Which of the crystals of space group Cm has the required band gap

The aim is to find, among 14 crystals of space group Cm, one with a band gap of 1.74 eV to within 0.10 eV. Each candidate was calculated in turn with PBE in Quantum ESPRESSO. The geometries used here come from an earlier relaxation with PBEsol.

The mean atomic mass is already known for each candidate:

```
candidate     mean atomic mass (u)
CdHg2S3                     101.63
Ti3GeO8                      28.69
Ti2FeSeS3                    46.68
Nb3AsP2                      69.26
GaAlN2                       31.18
AlGaInN3                     42.26
GaAlSb2                      85.06
YAl2Ga2InSb6                 93.97
ZrTiN2O                      36.62
YAl2Ga2InN6                  40.10
Zr2N2O                       45.29
FeCoB                        41.86
Cs4LiV2AgO8                  54.77
Tl5BiSb4                    171.79
```

The choice is guided by earlier results for crystals of space group Cm: in these, a higher mean atomic mass usually comes with a smaller band gap.

Starting with FeCoB, we obtain 0.00 eV.

The result is below the target, so we moved to Ti3GeO8, whose mean atomic mass is lower at 28.69 u. It gives 2.46 eV.

From the last two runs, a linear estimate points to a mean atomic mass of about 32.54 u. GaAlN2, with 31.18 u, is closest among the rest and yields 2.94 eV.

The rule of thumb fails for GaAlN2, whose result moved away from the target. Clearly the mean atomic mass is not the whole story, and the search continues. We need a lower value and therefore a higher mean atomic mass. The next candidate, YAl2Ga2InN6 (40.10 u), yields 1.65 eV.

That identifies the crystal sought, and no further candidates are needed.